The target is a work function of 5.13 eV, within 0.03 eV, among 12 films that contain germanium. The work function is obtained for one candidate at a time from PBE calculations in the unnamed plane-wave code.

Values of the mean nearest-neighbour distance, known from earlier calculations, are tabulated below for all candidates.

| candidate | crystal structure | film | mean nearest-neighbour distance (Å) |
|---|---|---|---|
| Cu2GeSe3(010) | Imm2 | 5.9 Å | 2.3643 |
| Pt2SiGe(010) | Pmc2_1 | 18.3 Å | 2.4293 |
| Si2GeC(11-20) | R3m | 5.2 Å | 2.0016 |
| MoSiGe(110) | I4mm | 11.6 Å | 2.5805 |
| VMo3Si2Ge2(100) | – | 10 Å, V at the surface | 2.5042 |
| NiPtGe2(010) | – | 11 Å, Ge at the surface | 2.4484 |
| GeSb2Se4(10-11) | R-3m | 10.6 Å | 2.6643 |
| Ga3Ge2(10-11) | R-3m | 7.9 Å | 2.7437 |
| WMoSi3Ge(010) | Amm2 | 4.6 Å | 2.5477 |
| Si6Ge2SnC3(010) | Cm | 5.4 Å | 2.0160 |
| Ti2NiIrGe2(100) | Pmn2_1 | 7.7 Å | 2.4446 |
| Ti3CoNi2Ge6(110) | – | 10 Å, Co at the surface | 2.4360 |

Earlier results for films that contain germanium show that those with a larger mean nearest-neighbour distance mostly have a smaller work function. This guides the choice of candidates. A first calculation for Cu2GeSe3(010) yields 4.88 eV. The result lies below the target. Moving to a smaller mean nearest-neighbour distance, the next candidate is Si6Ge2SnC3(010), at 2.0160 Å, and it gives 5.14 eV. This crystal is therefore the one sought, and the search ends.